We look for a crystal among 10 crystals that contain rhodium with a density of states near the Fermi level of 0.34 states/eV per atom. A result within 0.04 states/eV per atom counts. Each candidate is calculated on its own with revPBE in GPAW. Before these calculations, the structures had been relaxed with a different method, PBEsol. The table below gives the known mean atomic mass of every candidate.

| candidate | structure | mean atomic mass (u) |
|---|---|---|
| TiTaNb2Rh4 | Amm2 | 103.28 |
| BaSrRh2O6 | P4/mmm | 52.68 |
| Al3Rh | P-6m2 | 45.96 |
| RhRu | Cmmm | 101.99 |
| Li4RhH4 | I4/m | 14.97 |
| Al2CuRh | P2/m | 55.10 |
| CeRh2P2 | P4/nmm | 81.58 |
| Cu3AgRh2 | Pm | 84.05 |
| Al4Rh | I4/m | 42.17 |
| TiRh | WC type | 75.39 |

Earlier results for crystals that contain rhodium show a trend. Those with a higher mean atomic mass mostly have a higher density of states near the Fermi level. I used this to choose the next candidate.

1. The search begins with Cu3AgRh2. Its density of states near the Fermi level is 0.83 states/eV per atom.
2. That value is too high. We move to a lower mean atomic mass and take BaSrRh2O6, whose mean atomic mass is 52.68 u. The result is 1.11 states/eV per atom.
3. With BaSrRh2O6, we got further from the target. This does not fit the rule of thumb. The mean atomic mass is only part of the story. The search continues. Since the result is too high, we look for a lower mean atomic mass. Li4RhH4 has 14.97 u. Its result is 0.13 states/eV per atom.
4. That value is too low. We move to a higher mean atomic mass and take Al4Rh, whose mean atomic mass is 42.17 u. The result is 0.36 states/eV per atom.

This result is within the tolerance, so the search is over. This is the crystal we wanted.